The aim was to find which of 12 films that contain vanadium had a density of states near the Fermi level of 0.25 states/eV per atom, within 0.03 states/eV per atom. The density of states near the Fermi level was calculated for one candidate at a time with PBE in VASP 6.6.1.

The table below lists the mean nearest-neighbour distance of the candidates, taken from earlier calculations.

```
candidate        crystal structure                    film  mean nearest-neighbour distance (Å)
Ta2V3B10(11-20)                  –  8 Å, Ta at the surface                               1.8960
TiVW2N2(100)                  Imm2                   8.4 Å                               2.0584
VMnP(100)                   P4/nmm                   3.5 Å                               2.3864
NbVC2(110)                  P4/mmm                   8.7 Å                               2.0754
VP(10-10)                NiAs type                  10.9 Å                               2.3543
VMoN2(10-10)                 P-3m1                   4.9 Å                               2.0304
VNiSi(110)            half-Heusler                   7.8 Å                               2.3203
VN(11-20)                  WC type                   8.2 Å                               1.9960
Sr2VO4(001)                 I4/mmm                  12.8 Å                               2.1285
V2Cl(001)                     C222                   5.7 Å                               2.3847
NbVN2(11-20)                  P3m1                   7.8 Å                               1.9123
TaNbVC3(010)                  Imm2                   8.8 Å                               2.0916
```

Earlier results for films that contain vanadium showed that those with a larger mean nearest-neighbour distance mostly had a higher density of states near the Fermi level. This guided the choice of candidates.

The first calculation, for NbVN2(11-20), gave a density of states near the Fermi level of 0.56 states/eV per atom. Since the value was too high, Ta2V3B10(11-20) was calculated next, as its mean nearest-neighbour distance of 1.8960 Å was smaller. The result was 0.25 states/eV per atom. This was the crystal that had been looked for, and the search ended after two runs.